# Determination of the pressure that yields a target lattice parameter a in InSe (P6_3/mmc)

This section determines the pressure at which the lattice parameter a of InSe (P6_3/mmc) equals 4.0091 Å to within 0.0030 Å, using MACE-MPA-0+D3(BJ) calculations in MACE. Calculations can be carried out only at 0, 0.5, 1, 1.5 and 2 GPa.

The search begins at 0 GPa, where the value is 4.0354 Å. The current value is too high. It is known that pressure usually shortens the lattice parameters. The search therefore moves to 0.5 GPa, which yields 4.0185 Å. A linear estimate from the last two runs gives about 0.78 GPa. Since 1 GPa is the nearest available setting, it is used next, yielding 4.0026 Å. Between 0.5 GPa and 1 GPa, two neighbouring settings, the result passes through the target value of 4.0091 Å, yet neither setting gives a result within the tolerance. 1 GPa is the closer of the two, with 4.0026 Å. By linear interpolation, the target would be reached at about 0.80 GPa.

For reference, the runs described above are tabulated below in the sequence in which they were carried out.

| pressure (GPa) | a (Å) |
|---|---|
| 0 | 4.0354 |
| 0.5 | 4.0185 |
| 1 | 4.0026 |